The task is to find the biaxial strain in the (010) plane that brings the volume per atom of Hf3TiN4 (C2/m) to 11.32 Å³, within 0.02 Å³. Calculations with PET-OMat-S in UPET answer it. At present the workflow accepts just the settings -1.5, -0.75, 0, +0.75 and +1.5 %.

We begin with a run at 0 %, which gives 11.23 Å³. The result so far is too low. Since stretching a crystal usually gives it more volume, the search moves to +1.5 %, which gives 11.44 Å³. Drawing a straight line through the last two results, we expect the target at about +0.64 %. The closest setting we can use is +0.75 %, which gives 11.33 Å³. That meets the tolerance, and the search for 11.32 Å³ ends here.